## Setting the band gap of PtO2 (CdI2 type) by adjustment of the biaxial strain in the (0001) plane

We seek the biaxial strain in the (0001) plane at which PtO2 (CdI2 type) attains a band gap of 1.521 eV, within 0.020 eV, using r2SCAN calculations in Quantum ESPRESSO. The crystal structures had previously been relaxed with PBE+D3(BJ). Calculations are, however, available only at 0, +1.2, +2.4 and +3.6 %, so the answer must be drawn from these settings alone.

The first run, at +3.6 %, gives 1.292 eV. +1.2 % is taken next, because the first run, made at the outermost setting, returned a value that was too low and so left only one direction open. The value at +1.2 % is 1.514 eV. This falls within the tolerance, and the search concludes after two runs.